Goal: a density of 11.49 g/cm³ for TiTa2C3 (C2/m), within 0.02 g/cm³, by tuning the strain along [100] under uniaxial stress. Calculations: PBE in SIESTA 5.4.2. My runs have to be done at one of -4.5, -3, -1.5 and 0 %.

The first run, at 0 %, gives 11.29 g/cm³. Result is too low. From physics, stretching a crystal usually lowers its density. Next I ran -1.5 %, and it gave 11.39 g/cm³. A straight line through the last two runs reaches the target at about -3.0 %. The nearest setting available is -3 %, which gives 11.50 g/cm³. Good enough: the result is within tolerance, and I made three runs in total.